The task is to pick from 11 films with (100) faces the one whose ionisation energy is 5.88 eV, to within 0.10 eV. Each candidate in turn is calculated with PBEsol, using GPAW. All crystal structures had been relaxed with PBE before these calculations.

We already know the band gaps from earlier calculations. They are:

\begin{tabular}{lrrr}
\hline
candidate & crystal structure & film & band gap (eV) \\
\hline
CdSO4(100) & Pmn2\_1 & 6.6 Å & 2.679 \\
SiGeO4(100) & P-42\_1m & 4.4 Å & 3.687 \\
CsClO3(100) & Pmn2\_1 & 9.8 Å & 5.160 \\
AlGa4P5(100) & I-4 & 17.4 Å & 1.139 \\
AuPS4(100) & I-4 & 13.1 Å & 0.462 \\
Al4GaAs5(100) & Imm2 & 8.1 Å & 1.142 \\
Ga2InAsP2(100) & Imm2 & 4.0 Å & 1.763 \\
GaAlN2(100) & Pmn2\_1 & 9.5 Å & 2.334 \\
TiSiO4(100) & Cmmm & 12.6 Å & 1.228 \\
Na3PSe4(100) & P-42\_1c & 11.1 Å & 1.442 \\
Al10Ga5Sb6As9(100) & – & 10 Å, Sb at the surface & 0.312 \\
\hline
\end{tabular}

Earlier results on films with (100) faces show band gap and ionisation energy rising together in most cases. So a larger band gap points to a higher ionisation energy.

We start with Al10Ga5Sb6As9(100), which gives 4.70 eV.

The result falls short of the target, so a larger band gap is needed. Ga2InAsP2(100) has 1.763 eV and gives 5.44 eV.

With a straight line through the last two results, we expect the target near a band gap of 2.626 eV. We take CdSO4(100) (2.679 eV) and get 7.48 eV.

The last two results, joined by a straight line, point to a band gap of about 1.961 eV. Nearest among the remaining crystals is GaAlN2(100), with 2.334 eV. Its result is 5.93 eV.

The target was 5.88 eV, and this crystal meets it. We stop after four runs.